# Finding the biaxial strain in the (0001) plane that gives GaBPN (P-6m2) a chosen volume per atom

At which biaxial strain in the (0001) plane does the volume per atom of GaBPN (P-6m2) come to 14.80 Å³, within 0.02 Å³? This is answered with CHGNet 0.3.0+D3(BJ) in the chgnet package. The calculations cover only the settings -2.4, -1.2, 0, +1.2 and +2.4 %.

Starting at 0 %, the value is 14.94 Å³. The next run uses -2.4 % and gives 14.70 Å³. This choice follows from the last result, which was too high, and from the fact that stretching a crystal usually gives it more volume. A straight line through the last two runs reaches the target at about -1.4 %. The nearest setting available is -1.2 %. It gives 14.79 Å³. This meets the target of 14.80 Å³ within the tolerance. The search is complete.